We search 11 crystals that contain aluminium for a band gap of 1.0 eV, within 0.1 eV, running r2SCAN in the unnamed plane-wave code for one candidate at a time.

We start from the formation energy of each candidate, known from earlier calculations:

| candidate | structure | formation energy (eV/atom) |
|---|---|---|
| AlSbO3 | cubic perovskite | -1.9764 |
| TaNbAl6 | Cmmm | -0.4302 |
| ZnAl4As4Se | R3m | -0.6724 |
| ScAlN2 | I-42d | -1.6568 |
| Y3AlO6 | R3 | -3.6231 |
| Al5Pt | I4/mcm | -0.4562 |
| Y2ScAlO6 | P-6m2 | -3.6856 |
| AlWMoC | P3m1 | -0.0682 |
| YAl2N3 | P-3m1 | -1.3517 |
| Ti3CrAlN5 | Cm | -1.5593 |
| Sc4Al3Ru | Im-3m | -0.5547 |

Among crystals that contain aluminium, a higher formation energy has mostly gone with a smaller band gap in earlier results, and this guides which candidate we try.

For ScAlN2, the first crystal calculated, the band gap is 3.1 eV. The last value is too high. A higher formation energy points to AlWMoC, at -0.0682 eV/atom, which gives 0.0 eV. Drawing a straight line through the two latest results gives a formation energy of about -0.5807 eV/atom. We take Sc4Al3Ru, at -0.5547 eV/atom the closest of those left, and get 0.0 eV. The result is below the target, which points to a crystal with a lower formation energy. For YAl2N3, with a formation energy of -1.3517 eV/atom, the value obtained is 1.0 eV. The value is within the tolerance, so the search ends with this crystal after four runs.